**Finding the strain along [100] under uniaxial stress that gives HgBr (I4/mmm) a target transverse strain**

For HgBr (I4/mmm), find the strain along [100] under uniaxial stress that gives a transverse strain of 0.36 %, to within 0.08 %. You compute each setting with r2SCAN+D3(BJ) in VASP 6.6.1. You can run the calculation only at -1.6, -0.8, +0.8 and +1.6 %.

At +1.6 %, the first calculation yields -0.77 %. So far the result is too low. We know that a crystal that is stretched in one direction usually shrinks across it. This tells us which side to search, and the next run uses -0.8 %, which gives 0.38 %. The value is within the tolerance, and the search ends after two runs. Exactly 0.36 % corresponds to about -0.758 %, interpolated between the runs.